Among 13 crystals of space group Immm, we look for one whose formation energy is −1.026 eV/atom, to within 0.100 eV/atom. Each candidate is calculated separately with r2SCAN, using the unnamed code. Below, the candidates are listed with their mean atomic mass, which we know beforehand.

| candidate | mean atomic mass (u) |
|---|---|
| In5Fe6Pb | 93.03 |
| SnPb2TeSe2 | 136.44 |
| Li2PdSe2 | 55.65 |
| Lu2Se3 | 117.37 |
| Zr4HfS10 | 57.60 |
| Pb3Se2S | 135.27 |
| TiGe3O8 | 32.81 |
| Y2TaAs3O | 85.65 |
| TiSi3O8 | 21.68 |
| SnPb2Se3 | 128.34 |
| TiSn3O8 | 44.33 |
| Ba3LaAs2 | 116.79 |
| Zr2TiO6 | 36.26 |

For crystals of space group Immm, earlier results suggest a simple trend: the mean atomic mass and the formation energy tend to rise together, so a higher mean atomic mass mostly means a higher formation energy. We let this trend guide the search.

We start the search with SnPb2Se3 and obtain −0.587 eV/atom.

We are above the target, and a crystal with a lower mean atomic mass comes next: Ba3LaAs2, at 116.79 u. Its result is −1.044 eV/atom.

This crystal is the one we were looking for, so the search ends here.